The task is to find the strain along [0001] under uniaxial stress at which CoSnO3 (R-3) has a density of 6.421 g/cm³, within 0.005 g/cm³, using PET-OMat-S in UPET. The choice is limited to -3, -2, -1 and 0 %, since runs are possible only there.

Starting at 0 %, the value is 6.352 g/cm³. The value so far is too low. Since stretching a crystal usually lowers its density, the next setting is -1 %, which gives 6.386 g/cm³. By a straight line through the last two points the target lies at about -2.0 %. The run at -2 %, nearest to it, gives 6.419 g/cm³. This meets the target: at -2 % the value is 6.419 g/cm³, found after three runs.

All runs described above are collected here in order.

| strain (%) | density (g/cm³) |
|---|---|
| 0 | 6.352 |
| -1 | 6.386 |
| -2 | 6.419 |